## Screening single layers that contain sulfur for a given electron affinity

The goal is a crystal with an electron affinity of 4.58 eV. A deviation of up to 0.08 eV is accepted. There are 11 single layers that contain sulfur to choose from. We calculate them one by one with r2SCAN in GPAW.

Earlier calculations give the band gap of each candidate. The table lists these values.

```
candidate  band gap (eV)
ZrHf3SeS7          1.427
ZrTiSn2S8          0.509
Al3TeSeS           2.148
Mo2TeSe2S          1.443
ZrSn2S6            1.354
Pb8Se5S3           1.788
Pt3Se2S4           1.870
ZrHf2TiS8          1.137
CrPS4              1.432
NbS2Br2            1.877
Sb2AsPS8           1.232
```

Among single layers that contain sulfur, earlier results link a larger band gap to a smaller electron affinity in most cases. This guides the search. We start with NbS2Br2. The calculated electron affinity is 4.03 eV. Too low. The next candidate should have a smaller band gap. Pb8Se5S3, at 1.788 eV, gives 2.81 eV. The result for Pb8Se5S3 moved away from the target. This goes against the rule of thumb. So the band gap is not all that counts. The search goes on. Since the result is too low, Sb2AsPS8 comes next. Its band gap of 1.232 eV is smaller. The calculation gives 4.62 eV. This is the crystal that was looked for. The search took three runs.